### Finding a crystal with a given ionisation energy among films with (001) faces

Using PBEsol in GPAW 26.7.0, I calculate the ionisation energy of 8 films with (001) faces one at a time until one reaches 4.540 eV within 0.050 eV.

The band gap of each candidate is known from earlier calculations and is listed below.

\begin{tabular}{lrrr}
\hline
candidate & crystal structure & film & band gap (eV) \\
\hline
SnF2(001) & P4\_12\_12 & 10.3 Å & 2.813 \\
Zn2Te3O8(001) & C2/c & 17.3 Å & 3.269 \\
PbF2(001) & P2\_12\_12\_1 & 8.0 Å & 4.438 \\
RbBSe3(001) & P2\_1/c & 5.9 Å & 1.617 \\
CsI(001) & rock salt & 3.8 Å & 3.932 \\
HfTiO4(001) & P2\_1 & 5.1 Å & 2.893 \\
KI(001) & – & 10 Å, K at the surface & 4.009 \\
SiGe2H(001) & – & 10 Å, H-capped, H at the surface & 0.878 \\
\hline
\end{tabular}

Earlier results for films with (001) faces show that those with a larger band gap mostly have a higher ionisation energy. I use this to choose the next candidate. I start with Zn2Te3O8(001), which gives 5.864 eV. That is too high, so I take a crystal with a smaller band gap next: SiGe2H(001), whose band gap is 0.878 eV. It gives 4.556 eV. That matches the target of 4.540 eV within the tolerance, and I stop after two runs.